## Finding the pressure that gives TaPb2BiO6 (P4/mmm) a target mean nearest-neighbour distance

I searched for the pressure that gives TaPb2BiO6 (P4/mmm) a mean nearest-neighbour distance of 2.2112 Å, accepting a deviation of 0.0020 Å. All runs used SevenNet-0 with SevenNet 0.13.0. It should be said that the calculations are restricted to 0, 3, 6 and 9 GPa.

At 6 GPa, the calculation gives 2.2182 Å.
At this point the result is too high. It is known that pressure usually brings the atoms closer together, so the search moves to 9 GPa. This gives 2.2065 Å.
Neither 6 GPa nor 9 GPa gives a result within the tolerance, although the target of 2.2112 Å lies between their results and the two are neighbouring settings. The search therefore ends with no match. The better of the two is 9 GPa, at 2.2065 Å, and a straight line between the results would meet the target near 7.8 GPa.